This section looks for the pressure at which the maximum zone-centre phonon frequency without LO shift of Co4Si3Ge (R3) comes to 414.1 cm⁻¹ (to within 0.7 cm⁻¹). The calculations use PBE in VASP. Only the settings 0, 1.5, 3 and 4.5 GPa are available for calculation.

The search starts at 0 GPa. The result there is 409.9 cm⁻¹.

With the first run already at an end of the range and its value too low, there was just one direction left to go. Moving that way to 1.5 GPa gave 414.5 cm⁻¹. The result falls within the tolerance, so no further runs are needed. In all, two runs were made.